The task is to find the pressure at which BN (P6_3/mmc) has a band gap of 3.06 eV, to within 0.02 eV. I use LDA in FLEUR for the runs. The geometries come from a prior relaxation carried out with r2SCAN+rVV10. Calculations can be run at 0, 1.5, 3 and 4.5 GPa, but not at values in between or beyond these.

Starting at 0 GPa, I get 3.37 eV.

Because the first run, at the end of the range, gave a value that was too high, I could only move in one direction. I chose 3 GPa and obtained 3.07 eV. At 3 GPa, the result is 3.07 eV, which meets the target. The search took two runs.